## Search among crystals that contain aluminium for a target Debye temperature

Which of 11 crystals that contain aluminium has a Debye temperature of 246.54 K, within 20.00 K? The Debye temperature is calculated with MACE-MPA-0 in MACE 0.3.16, one candidate at a time. Earlier calculations provide the mean nearest-neighbour distance listed below for each candidate.

| candidate | structure | mean nearest-neighbour distance (Å) |
|---|---|---|
| Al4AsP3 | P-43m | 2.39 |
| Al7Rh3WMo | P312 | 2.63 |
| AlGaIn4As6 | Cm | 2.59 |
| Al3CoRhRu | Amm2 | 2.53 |
| MnAl2B6 | R-3m | 1.90 |
| AlNiCuRh | Pmm2 | 2.52 |
| Y4AlN5 | R-3m | 2.36 |
| Al9CuAgIr | P4mm | 2.72 |
| Ti3Al2Mo | P-3m1 | 2.70 |
| Al3InO6 | R3 | 1.91 |
| NaAlGe | half-Heusler | 2.77 |

For crystals that contain aluminium, earlier results link a larger mean nearest-neighbour distance to a lower Debye temperature in most cases. The choice follows this rule. For Al3CoRhRu, the first candidate, the Debye temperature is 568.41 K. This is too high, so the next candidate has a larger mean nearest-neighbour distance: Al9CuAgIr, with 2.72 Å. It gives 241.63 K. This meets the target within the tolerance, so the search ends here with this crystal.